The aim is a crystal with a Debye temperature of 348.76 K, within 10.00 K, chosen from 13 crystals that contain arsenic. Candidates are calculated one by one with PBEsol in the unnamed plane-wave code. Earlier calculations give me the volume per atom for each candidate, as follows.

\begin{tabular}{lr}
\hline
candidate & volume per atom (Å³) \\
\hline
MnInAsSe (R3m) & 26.3 \\
Al3Sb5As4P4 (P1) & 24.3 \\
Ga5As4P (Imm2) & 22.1 \\
AlIn3Sb3As (R3m) & 31.5 \\
Al2AsP (Pm) & 21.6 \\
GaIn3Sb2As2 (P-4m2) & 29.9 \\
Sc6As2S (C2/m) & 19.7 \\
ZrPd7As2 (I4/mmm) & 16.1 \\
Ba2SnAs2 (Cmc2\_1) & 31.8 \\
Al2GaB3As6 (P3m1) & 17.9 \\
Ga5Sb4As (R3m) & 27.4 \\
BaAs (P-6m2) & 34.8 \\
Ga2In4As3P3 (P3m1) & 24.9 \\
\hline
\end{tabular}

Earlier results for crystals that contain arsenic show that those with a larger volume per atom mostly have a lower Debye temperature. I use this to guide my choice.

Starting with Ba2SnAs2, I get 190.60 K. The value falls short, so I look for a smaller volume per atom and pick Ga5As4P, at 22.1 Å³. Its result is 349.78 K. This is near enough to 348.76 K, and I take this crystal as the one sought.